At which biaxial strain in the (11-20) plane does the refractive index at 193 nm of MgSiO3 (R-3) reach 2.05, within 0.01? Calculations with HSE06+BSE in VASP answer this. The structures used here come from an earlier relaxation with HSE06. Runs can only be done at -3, -1.5, 0, +1.5 and +3 %. Nothing in between is available.

The first run, at +1.5 %, gives 2.10. The first value lies above the target. Which way to move is not yet known, so a second run follows at 0 %, with 2.05. This lies within the tolerance, and the search ends.